ThBi2 (P4/nmm) and pressure: a step-by-step search for a wanted mean nearest-neighbour distance

This search asks which pressure gives ThBi2 (P4/nmm) a mean nearest-neighbour distance of 3.270 Å, with a tolerance of 0.003 Å. The answer comes from a series of calculations with PET-OMat-S in UPET 0.3.1. Only 0, 1, 2 and 4 GPa are available as settings for the runs, and any answer must be chosen from among them.

We begin with a first run at 0 GPa, which gives 3.276 Å. With a value that is too high, we can use what physics tells us to pick the next setting. In this case pressure usually brings the atoms closer together, which points toward 2 GPa, and that setting gives 3.246 Å. One of the runs at 0 GPa and 2 GPa is above the target and the other below, so we choose 1 GPa in between. The result is 3.261 Å. The target 3.270 Å lies between the results for 0 GPa and 1 GPa, which are neighbouring settings, yet neither result falls within the tolerance. The closer of the two is 0 GPa, with 3.276 Å. A straight line between the two results would reach the target at about 0.4 GPa.